Of 12 films with (100) faces that contain oxygen, the aim was to identify one with an electron affinity of 6.796 eV, to within 0.100 eV. The electron affinity was obtained with PBEsol in VASP, candidate by candidate. For each candidate, the band gap from earlier calculations is collected in the table below.

```
candidate        crystal structure    film  band gap (eV)
TiSnO4(100)                 Pmn2_1   9.2 Å          1.466
SrLaGaO4(100)                 I4mm   7.7 Å          2.823
BaPbO3(100)                 I4/mcm  12.0 Å          0.207
CdSeO4(100)                 Pmn2_1   6.6 Å          2.349
SnPbOF2(100)                  Pmmn   8.0 Å          2.607
YCrO3(100)                    Pnma  11.1 Å          0.418
BaTa2O6(100)                  Pbam   6.1 Å          2.819
HfGeO4(100)                   Cmmm  13.0 Å          1.133
Li3Al2GaO6(100)               C2/m   8.7 Å          2.425
TaNO(100)                     C2/m  12.4 Å          2.186
SrYCoO4(100)                  I4mm   3.7 Å          0.194
Mg3Zn2HgO6(100)                 C2   9.8 Å          1.293
```

Among films with (100) faces that contain oxygen, earlier results had shown that a larger band gap was mostly accompanied by a smaller electron affinity. I used this to choose the next candidate. The search began with TaNO(100), which gave 4.732 eV. The value fell short of the target, and HfGeO4(100), whose band gap of 1.133 eV was smaller, was calculated next. It gave 6.810 eV. It was thus the crystal the search had aimed at, and no further candidates were examined.